The task in this entry is to find, among 15 films that contain cobalt, one whose net spin moment per atom is 0.536 μB within 0.080 μB. Each candidate is calculated separately with LDA in VASP 6.6.1. Before these calculations I relaxed the crystal structures with a different method, PBEsol. For each candidate, the table gives its density of states near the Fermi level from earlier calculations.

| candidate | crystal structure | film | DOS within 0.2 eV of the Fermi level (states/eV per atom) |
|---|---|---|---|
| CoNiPd2(110) | Pmmm | 8.5 Å | 1.476 |
| Al2CoAg(110) | P4/mmm | 8.0 Å | 0.491 |
| CoPdGe(100) | P4/nmm | 8.9 Å | 1.012 |
| Al2Co(11-20) | CdI2 type | 4.1 Å | 0.995 |
| Co3Ni3Pd2Pt(11-20) | – | 8 Å, Pt at the surface | 1.377 |
| Fe2CoNi(110) | P4/mmm | 4.1 Å | 0.939 |
| CoCu(11-20) | R-3m | 8.6 Å | 1.121 |
| AlCo(001) | C2/m | 15.5 Å | 0.918 |
| Zn2Co3Pt15(111) | – | 11 Å, Zn at the surface | 1.355 |
| CoNi(11-20) | WC type | 4.9 Å | 1.568 |
| AlCoPt(100) | I4mm | 4.1 Å | 1.126 |
| Mn2CoNi(110) | P4/mmm | 8.1 Å | 1.223 |
| AlCoNiRu(110) | F-43m | 8.1 Å | 1.422 |
| Co2B(101) | I4/mcm | 7.9 Å | 1.256 |
| ThCo2As2(100) | P4/nmm | 8.3 Å | 0.824 |

Earlier results for films that contain cobalt show that those with a higher density of states near the Fermi level mostly have a larger net spin moment per atom, and I use this to guide the choice. I start with CoNi(11-20) and obtain 1.222 μB. Too high. I therefore pick Co2B(101), whose density of states near the Fermi level is lower at 1.256 states/eV per atom, and obtain 0.590 μB. That meets the target: Co2B(101) gives 0.590 μB, after two runs in all.